## Pressure needed for a chosen lattice parameter a in SrZrTi2O6 (P4/mmm)

We look for the pressure at which SrZrTi2O6 (P4/mmm) has a lattice parameter a of 3.8457 Å, within 0.0040 Å. The runs use MACE-MPA-0 in MACE. Calculations exist for 0, 4, 8 and 12 GPa and for no other settings.

First run: 0 GPa, giving 3.9069 Å. The current value is too high, and pressure usually shortens the lattice parameters. We therefore try 4 GPa and get 3.8796 Å.

From the last two runs, a straight line hits the target at roughly 9.0 GPa. At 8 GPa, the closest setting, the result is 3.8552 Å. Right direction, but too short. We continue to 12 GPa and get 3.8327 Å. No setting meets the target. 8 GPa and 12 GPa are neighbours, and the target of 3.8457 Å lies between their results. Neither is within the tolerance. The closest is 8 GPa, with 3.8552 Å. A straight line between the two reaches 3.8457 Å at about 9.7 GPa.